Target: a maximum zone-centre phonon frequency without LO shift of 480.32 cm⁻¹ ± 2.00 cm⁻¹ for Si (Ia-3). Parameter varied: pressure. Method: WC, GPAW 26.7.0. The protocol allows calculations at 0, 1.5, 3 and 4.5 GPa and at no intermediate or further settings.

Starting at 4.5 GPa, the calculation yields 494.73 cm⁻¹. The first run used an end setting of the range and its result was too high, so only settings on one side remain. The next is 1.5 GPa, which gives 467.84 cm⁻¹.

The last two runs, joined by a straight line, place the target at about 2.9 GPa. At 3 GPa, the nearest setting available, the result is 481.06 cm⁻¹. The result agrees with the target of 480.32 cm⁻¹ to within the tolerance, so the search is complete after three runs.

The runs described above are listed below in the order in which they were carried out.

| pressure (GPa) | max. phonon at Γ, no LO shift (cm⁻¹) |
|---|---|
| 4.5 | 494.73 |
| 1.5 | 467.84 |
| 3 | 481.06 |